Our task is to find, among 11 crystals that contain germanium, a crystal with a bulk modulus of 17.56 GPa, within 4.00 GPa. Each candidate is calculated in turn with PET-OMAD-S, using UPET. Before starting, we list the mean nearest-neighbour distance of each candidate, which is known from earlier calculations.

| candidate | mean nearest-neighbour distance (Å) |
|---|---|
| Si2Ge3Sn (I-4m2) | 2.45 |
| GePb5C4 (P3m1) | 2.33 |
| HfSiGe4N8 (R3m) | 1.93 |
| Nb2Si4Ge3C3 (P3m1) | 2.12 |
| HfGeSe (P4/nmm) | 2.71 |
| TaSi5Ge6 (C2) | 2.41 |
| LiBe2Ge2 (P4/nmm) | 2.38 |
| SiGe4Sn (C2) | 2.47 |
| Mg8GeSn3 (Pm-3m) | 2.84 |
| Ti3MoSi2Ge2 (Pmm2) | 2.63 |
| CsGeI3 (cubic perovskite) | 3.16 |

Among crystals that contain germanium, a larger mean nearest-neighbour distance has mostly gone together with a lower bulk modulus in earlier results. We use this trend to decide which candidate to try next. We start with HfSiGe4N8, whose bulk modulus comes out as 240.39 GPa. This is too high, so a crystal with a larger mean nearest-neighbour distance is chosen next: CsGeI3, with a mean nearest-neighbour distance of 3.16 Å. It gives 18.88 GPa. Since this is within the tolerance of the target, this crystal is the one we were looking for.